Which of 13 crystals of space group P-4m2 has a maximum zone-centre phonon frequency without LO shift of 401 cm⁻¹, within 10 cm⁻¹? We calculated the maximum zone-centre phonon frequency without LO shift with rev-vdW-DF2 in CP2K, one candidate at a time.

Earlier calculations provide the mean nearest-neighbour distance for all candidates, as summarised below.

\begin{tabular}{lr}
\hline
candidate & mean nearest-neighbour distance (Å) \\
\hline
Hg2TeSe & 2.77 \\
LiInTe2 & 2.76 \\
Cd2TeSe & 2.74 \\
Zn2TeSe & 2.55 \\
AlInP2 & 2.44 \\
PbC3 & 1.86 \\
Ga3CuAs2Se2 & 2.46 \\
AlInAs2 & 2.54 \\
AlInBi2 & 2.85 \\
Zn2TeS & 2.47 \\
AgInTe2 & 2.81 \\
In2AsP & 2.61 \\
ZnCdSe2 & 2.54 \\
\hline
\end{tabular}

For crystals of space group P-4m2, earlier results indicate that the maximum zone-centre phonon frequency without LO shift is mostly lower where the mean nearest-neighbour distance is larger. The search made use of this relation.

We began with PbC3, for which the maximum zone-centre phonon frequency without LO shift is 853 cm⁻¹. To lower the result, we selected a crystal with a larger mean nearest-neighbour distance: Zn2TeS, at 2.47 Å. Its calculation yields 258 cm⁻¹. The value lies below the target. The next candidate, AlInP2, has a smaller mean nearest-neighbour distance of 2.44 Å and gives 402 cm⁻¹. As this value matches the target within the tolerance, the search ends with this crystal, after three runs in total.